This section looks for the thickness of a film with (110) faces at which CdO (zinc blende) has an electron affinity of 4.62 eV. A deviation of 0.03 eV is allowed. The calculations use PBE in GPAW. Results can be computed for 3.6, 7.3, 10.9 and 14.6 Å, but not for any other setting.

The first run, at 7.3 Å, gives 5.02 eV. The first result is too high. It is not yet clear which way to go. To find out, a run at 3.6 Å follows. It gives 4.64 eV. This value is close enough to 4.62 eV. No further runs are needed.